### Search over biaxial strain in the (0001) plane for a target volume per atom in Ga2In2TeSe3 (P3m1)

This report covers a search for the biaxial strain in the (0001) plane that gives Ga2In2TeSe3 (P3m1) a volume per atom of 28.645 Å³ within 0.030 Å³, based on PBE+D3(BJ) calculations in VASP. Calculations are restricted to the settings 0, +0.5, +1 and +1.5 %.

Run 1 at 0 %: 28.258 Å³.

Status: the value is too low. It is known that stretching a crystal usually gives it more volume. Setting +0.5 % lies on the side this indicates, and its result is 28.456 Å³.

Fitting a straight line to the last two results puts the target near +0.98 %. A run at +1 %, the nearest available setting, yields 28.626 Å³.

This is within tolerance of the target, and the search ends.

All runs from this section are given below in order of execution.

| strain (%) | volume per atom (Å³) |
|---|---|
| 0 | 28.258 |
| 0.5 | 28.456 |
| 1 | 28.626 |